Task: find the pressure at which BaFe2As2 (I4/mmm) has a volume per atom of 17.940 Å³ (tolerance 0.100 Å³). Method: PBEsol, in Quantum ESPRESSO. Only the settings 0, 5, 10 and 20 GPa are available for calculation.

Run 1 (0 GPa): 18.960 Å³. The value so far is too high. Since pressure lowers the volume per atom, the next setting is 10 GPa, on the side this indicates. It gives 17.196 Å³. The last two runs, joined by a straight line, put the target near 5.8 GPa. Run at 5 GPa, the closest available: 17.964 Å³. This is close enough to the target, and the search ends here after three runs.